Target: an electron affinity of 4.7 eV within 0.1 eV, among 15 films with (11-20) faces. Each candidate is calculated in turn with PBEsol in VASP 6.6.1. Earlier calculations give the following values of band gap for the candidates:

\begin{tabular}{lrrr}
\hline
candidate & crystal structure & film & band gap (eV) \\
\hline
ZnCd3Se4(11-20) & P3m1 & 6.3 Å & 1.846 \\
MgZn2O3(11-20) & P3m1 & 8.1 Å & 1.669 \\
Si5Sn(11-20) & P3m1 & 5.9 Å, H-capped & 1.377 \\
BaSrPI(11-20) & R3m & 6.9 Å & 0.737 \\
YH2Cl(11-20) & P6/mmm & 3.8 Å & 2.570 \\
GaSb(11-20) & wurtzite & 12.9 Å & 0.658 \\
Zn5TeSe2S2(11-20) & R3m & 6.0 Å & 2.086 \\
ZnCdHgS3(11-20) & P3m1 & 6.0 Å & 1.569 \\
CdHgTeS(11-20) & P3m1 & 6.6 Å & 1.353 \\
Sc2AlGaN4(11-20) & P3m1 & 6.6 Å & 2.232 \\
KNaF2(11-20) & R-3m & 5.2 Å & 4.571 \\
Ba2SO(11-20) & R-3m & 4.1 Å & 2.364 \\
GaCuS2(11-20) & P3m1 & 3.7 Å & 2.020 \\
YAlN2(11-20) & R-3m & 8.0 Å & 0.803 \\
Ga2InAs3(11-20) & P3m1 & 6.2 Å & 0.258 \\
\hline
\end{tabular}

The choice is guided by earlier results for films with (11-20) faces: where the band gap is larger, the electron affinity is mostly smaller.

ZnCdHgS3(11-20) comes first and gives 4.3 eV. Since the value is too low, the search moves to a smaller band gap: CdHgTeS(11-20) (1.353 eV), giving 4.2 eV. With CdHgTeS(11-20), the result moves away from the target despite its band gap. The search proceeds. Since the value is too low, the search moves to a smaller band gap: YAlN2(11-20) (0.803 eV), giving 2.4 eV. YAlN2(11-20) moved the result away from the target, so the band gap is not the only factor. The search continues. To bring the value up, Ga2InAs3(11-20) with a smaller band gap (0.258 eV) is calculated next: 4.7 eV. The result is within the tolerance, and this crystal is the one sought.